At which biaxial strain in the (0001) plane does the band gap of WMoS4 (P-6m2) reach 0.84 eV, within 0.01 eV? Calculations with PBE+D3(BJ) in VASP answer this. Calculations can be run at -1, 0, +1 and +2 % and at no other settings.

The first run, at +1 %, gives 0.79 eV. This is too low, and one run does not show which way to go, so a second run is made at +2 %. It gives 0.60 eV. The last step moved away from the target, so -1 %, in the opposite direction, is tried next. It gives 0.84 eV. The result lies within the tolerance of the target, and the search stops after three runs.

The following table gives every run in order of execution.

| strain (%) | band gap (eV) |
|---|---|
| 1 | 0.79 |
| 2 | 0.60 |
| -1 | 0.84 |